## The density of states near the Fermi level of crystals that contain titanium: finding a suitable crystal

Which of 10 crystals that contain titanium has a density of states near the Fermi level of 1.2 states/eV per atom, within 0.1 states/eV per atom? To answer this, we calculate the density of states near the Fermi level of one candidate after another with SCAN in VASP 6.6.1. All structures entered the calculations in the form obtained from an earlier relaxation with PBEsol.

We have at our disposal the mean atomic mass of each candidate, listed in the table below.

```
candidate     structure  mean atomic mass (u)
TiPdPt2Si3Ge         Pm                  87.7
Ti2AgPt          P4/mmm                  99.7
Ti3NbGe4           Pmmm                  65.9
Ti2ZnPd          P4/mmm                  66.9
TiGaAgPd          F-43m                  83.0
Ti2CoPt          P4/mmm                  87.4
HfTi2CN2         I4/mmm                  52.4
TiB2             P6/mmm                  23.2
TiNbO4            P-4m2                  34.1
TiNbO4             Cmmm                  34.1
```

Since earlier results for crystals that contain titanium show that a higher mean atomic mass mostly accompanies a higher density of states near the Fermi level, we let the mean atomic mass guide the choice. The first candidate is Ti2ZnPd. Its density of states near the Fermi level comes out as 0.9 states/eV per atom. The value lies below the target, which points to a crystal with a higher mean atomic mass. For TiPdPt2Si3Ge, with 87.7 u, the result is 0.5 states/eV per atom. For TiPdPt2Si3Ge, the value moved away from the target rather than toward it. The mean atomic mass is therefore not the only factor, and the search goes on. As the result is too low, we proceed to Ti2AgPt, whose mean atomic mass of 99.7 u is higher. The calculation gives 1.2 states/eV per atom. This meets the requirement, and the search is complete after three runs.